Runs with G0W0@PBEsol in VASP 6.6.1 determine at which strain along [0001] under uniaxial stress the band gap of BaTiO3 (R3m) equals 3.44 eV, within 0.03 eV. Before these calculations, we relax all crystal structures with PBEsol. Only the settings -4.5, -3, -1.5 and 0 % are available for runs.

We start at 0 % and obtain 3.99 eV. An extreme setting gives the first value, and that value is too high. The search therefore continues on the one remaining side with -1.5 %, which returns 3.84 eV. A straight line through the last two runs reaches the target at about -5.5 %. The nearest available setting is -4.5 %, which gives 3.45 eV. The target of 3.44 eV is met within the tolerance, so no further run is needed.

The table below gives each run in turn, in the order in which it was made.

```
strain (%)  band gap (eV)
0                    3.99
-1.5                 3.84
-4.5                 3.45
```